# Matching a wanted volume per atom within crystals of space group R3

Among 10 crystals of space group R3, one with a volume per atom of 10.202 Å³, within 0.400 Å³, is sought. Calculations use PET-OMat-S in UPET, for one candidate at a time. For all candidates, the mean atomic mass is known in advance. It is given below.

| candidate | mean atomic mass (u) |
|---|---|
| ScCrFeCoO6 | 31 |
| Na3GdBr6 | 71 |
| MgTiIn2S6 | 49 |
| Ir4Si3Ge | 116 |
| VCd2BO6 | 38 |
| Li2TaSbO6 | 41 |
| NaLiTaNbO6 | 40 |
| Li2IrMoO6 | 40 |
| InAu4Sb | 171 |
| Ti3Nb3SnSb | 83 |

Earlier work on crystals of space group R3 shows a trend. A higher mean atomic mass mostly comes with a larger volume per atom. The next candidate is chosen with this in mind.

The search begins with Na3GdBr6, which gives a volume per atom of 32.486 Å³. This is too high. So a crystal with a lower mean atomic mass is next: ScCrFeCoO6, with a mean atomic mass of 31 u. It gives 10.272 Å³. This meets the target of 10.202 Å³, so the search ends here.